Goal: find the biaxial strain in the (0001) plane that gives GaInS2 (P-6m2) a mean nearest-neighbour distance of 2.455 Å, to within 0.002 Å. Method: PBE+D3(BJ) in VASP 6.6.1. Runs are possible only at 0, +1.5, +3 and +4.5 %.

The search begins at +4.5 %, where the value is 2.486 Å. The value so far is too high. Since stretching a crystal usually moves its atoms apart, the next setting is +1.5 %. It gives 2.455 Å. The result lies within the tolerance, so the search is over.